## Screening crystals with the wurtzite structure by their lattice parameter a

We search among 8 crystals with the wurtzite structure for one whose lattice parameter a equals 3.0698 Å to within 0.0600 Å. Each candidate is calculated in turn, using LDA in VASP. The following table gives the known mean atomic mass of each candidate.

| candidate | mean atomic mass (u) |
|---|---|
| GePb | 139.91 |
| CuH | 32.28 |
| AlSb | 74.37 |
| AlAs | 50.95 |
| BiSb | 165.37 |
| LiF | 12.97 |
| GeC | 42.32 |
| InN | 64.41 |

For crystals with the wurtzite structure, earlier results suggest that the mean atomic mass and the lattice parameter a tend to rise together: a higher mean atomic mass mostly comes with a larger lattice parameter a. This guides the choice of candidates.

The first candidate is AlSb, and its lattice parameter a comes out as 4.3210 Å. Being above the target, the result points toward a lower mean atomic mass, so we calculate LiF (12.97 u) and find 3.0391 Å. This is within the tolerance around the target of 3.0698 Å, so the crystal sought has been found.